Target effective hole mass of In2Se3 (P6_1) by varying the biaxial strain in the (0001) plane

Using VASP 6.6.1 and PBEsol, we sought the biaxial strain in the (0001) plane at which the effective hole mass of In2Se3 (P6_1) comes to 0.70 mₑ, with a tolerance of 0.01 mₑ. We can run at -1, -0.5, 0, +0.5 and +1 % and at no other setting.

The run at 0 % comes first and gives 0.73 mₑ. The value is too high. With only one point, the direction is unclear, so we try -1 %, which gives 0.91 mₑ. Since the last step led away from the target, a run at +0.5 % on the opposite side follows, yielding 0.68 mₑ. No available setting reaches 0.70 mₑ within tolerance. It lies between the results for the neighbours 0 % and +0.5 %, of which +0.5 % is closer, with 0.68 mₑ. A straight line between them gives about +0.30 %.